### Selection of a crystal by surface energy from films with (11-20) faces

Among 12 films with (11-20) faces, one with a surface energy of 1.8 J/m², within 0.1 J/m², was sought. Candidates were calculated one after another with PBEsol in VASP. Each candidate's mean nearest-neighbour distance, as obtained in earlier calculations, is given in the following table.

\begin{tabular}{lrrr}
\hline
candidate & crystal structure & film & mean nearest-neighbour distance (Å) \\
\hline
Zn3Cd2Se2S3(11-20) & R3m & 4.0 Å & 2.3109 \\
Ni(11-20) & hcp & 3.7 Å & 2.3037 \\
Mg2ZnCdO4(11-20) & R-3m & 7.7 Å & 2.0739 \\
Cd2SnTeSe2(11-20) & P-3m1 & 8.3 Å & 2.7054 \\
ZrTiN2(11-20) & P-6m2 & 9.1 Å & 2.0818 \\
ScTlSe2(11-20) & R-3m & 5.9 Å & 2.7347 \\
VGe2Sb(11-20) & R3m & 5.4 Å & 2.5098 \\
ScAlO3(11-20) & R3c & 5.1 Å & 1.8833 \\
AlGaAsP(11-20) & P3m1 & 7.9 Å & 2.3627 \\
CoNiSi4(11-20) & R-3m & 3.8 Å & 2.2800 \\
HfSiC2(11-20) & P3m1 & 8.2 Å & 1.9438 \\
SrPbF4(11-20) & R-3m & 8.3 Å & 2.3853 \\
\hline
\end{tabular}

The choice of candidates followed a trend seen in earlier results for films with (11-20) faces: where the mean nearest-neighbour distance was larger, the surface energy was mostly lower.

First, Cd2SnTeSe2(11-20) was calculated. Its surface energy came out as 0.4 J/m².

Since the value fell short of the target, CoNiSi4(11-20) was chosen for its smaller mean nearest-neighbour distance of 2.2800 Å. Its result was 1.7 J/m².

This crystal met the target, so the search stopped here.